# Crystals of space group P-4m2: picking one by its Fermi velocity

Our task is to find, among 10 crystals of space group P-4m2, a crystal with a Fermi velocity of 6.59 ×10⁵ m/s, within 0.20 ×10⁵ m/s. Each candidate gets its own PBE calculation in FLEUR. For each candidate, the mean atomic mass is already known. Here it is:

\begin{tabular}{lr}
\hline
candidate & mean atomic mass (u) \\
\hline
TaSiC2 & 58.3 \\
Zr2HF & 50.6 \\
Ti2HF & 28.9 \\
B2SbN & 39.3 \\
Cr2HF & 31.0 \\
Sb2AsP & 87.4 \\
Si2GeC & 35.2 \\
PbC3 & 60.8 \\
In2SbN & 91.4 \\
Cu2NF & 40.0 \\
\hline
\end{tabular}

We lean on a trend from earlier results. In crystals of space group P-4m2, the ones with a higher mean atomic mass mostly show a higher Fermi velocity, and that tells us where to look. First up is Sb2AsP. It comes out at 7.17 ×10⁵ m/s. Since we're above the target, we try PbC3, with its lower mean atomic mass of 60.8 u. It gives 6.52 ×10⁵ m/s. That is the one we want, so we stop the search after two runs.